# Searching crystals of space group P3m1 for a target mean nearest-neighbour distance

Using r2SCAN+rVV10 in VASP 6.6.1, we calculate the mean nearest-neighbour distance of 11 crystals of space group P3m1 one by one until one reaches 2.64 Å, within 0.04 Å. Each candidate's mean atomic mass is known from the start and appears in the following table.

```
candidate    mean atomic mass (u)
Ga3B3PN5                       29
TaPt2Te3Se3                   132
Ga3B5P2N6                      26
SiPb3C2                       112
Si3Ge2PbC2                     58
Li4Se3S                        37
Ta2W3CN4                       98
Ta2Si4GeC5                     51
HfMo5CN5                       62
TiMoTe2Se2                     93
TiTaNb2C2                      73
```

Within crystals of space group P3m1, the mean nearest-neighbour distance has mostly been larger where the mean atomic mass is higher, according to earlier results. This rule, limited to crystals of space group P3m1, steers the choice of candidates.

First calculated is Ta2Si4GeC5, and the result is 1.97 Å.

That is too low, so the next candidate has a higher mean atomic mass: TaPt2Te3Se3, with 132 u. It gives 2.62 Å.

This crystal is the one that was looked for, so the search ends here.